For K2InBiI6 (Fm-3m), the aim is a volume per atom of 44.6 Å³, within 0.7 Å³. The question is what pressure gets there, and PBEsol calculations in VASP 6.6.1 answer it. Here the choice is restricted: a run can be set up at 0, 1.5, 3 and 4.5 GPa, but nowhere else.

A first calculation is made at 0 GPa. It returns 46.9 Å³. It is well established that pressure lowers the volume per atom. Given that the current value is too high, 3 GPa is the natural next choice, and it yields 40.8 Å³. The last two points, joined by a straight line, suggest about 1.1 GPa. Taking the nearest setting, 1.5 GPa, the result is 43.3 Å³. Here the search comes up empty. Results for the neighbouring settings 0 GPa and 1.5 GPa enclose the target of 44.6 Å³, but both miss the tolerance. Closest is 1.5 GPa, at 43.3 Å³, and a straight line between the two results meets the target near 1.0 GPa.